Runs with PBEsol in VASP 6.6.1 determine at which share of Ca replaced by Pb the mean nearest-neighbour distance of CaF2 (fluorite) comes to 2.4168 Å, within 0.0100 Å. The available settings are limited to 0, 25, 50, 75 and 100 %.

First run at 0 %: 2.3498 Å. The result of the first run, made at an end of the range, is too low. Only settings on one side are left, and 50 % comes next, giving 2.4131 Å. This is within the tolerance. The search is complete after two runs.